## Matching a target band gap within crystals that contain yttrium

Search among 12 crystals that contain yttrium for a band gap of 1.01 eV within 0.10 eV, calculating one candidate at a time with PBEsol in GPAW 26.7.0. Earlier calculations give the formation energy of each candidate:

| candidate | structure | formation energy (eV/atom) |
|---|---|---|
| Y2AlRuO6 | P4/mmm | -2.5206 |
| YAlO3 | P6_3/mmc | -3.3176 |
| LaYSc2O6 | R3 | -3.4567 |
| CsYO2 | P6_3/mmc | -2.7414 |
| YSc3In2N6 | Pmm2 | -1.2432 |
| Y2AgAuSb4 | P-4m2 | -0.7045 |
| YAl3 | Cu3Au type | -0.4535 |
| Y4HfGe3O14 | R-3m | -2.9495 |
| Y2Re4Si2BC | C2/m | -0.4818 |
| YScO3 | Cm | -3.5246 |
| YAu2 | I4/mmm | -0.8992 |
| LaY5Nb2O14 | C2/m | -3.4366 |

The choice is guided by earlier results for crystals that contain yttrium: where the formation energy is higher, the band gap is mostly smaller.

1. The first candidate, LaYSc2O6, gives 4.10 eV.
2. The result is too high, so YSc3In2N6 follows, its formation energy higher at -1.2432 eV/atom. Result 1.04 eV.

It is within tolerance, so this is the crystal sought.